The question addressed here is at which pressure the maximum atomic spin moment of MnNi (Amm2) reaches 1.4 μB, within 0.1 μB, and calculations with GPAW at the PBEsol level are used to answer it. It should be kept in mind that the available settings are limited to 0, 5, 10 and 15 GPa.

The opening run is made at 0 GPa and returns 1.9 μB. A value that is too high at the very end of the range leaves only the settings on one side to be tried, and the search accordingly moved to 10 GPa, where the result was 1.6 μB. The last two results, joined by a straight line, point to a setting of about 16.7 GPa. The nearest one, 15 GPa, gives 1.4 μB. This lies within the tolerance, and the search ended there.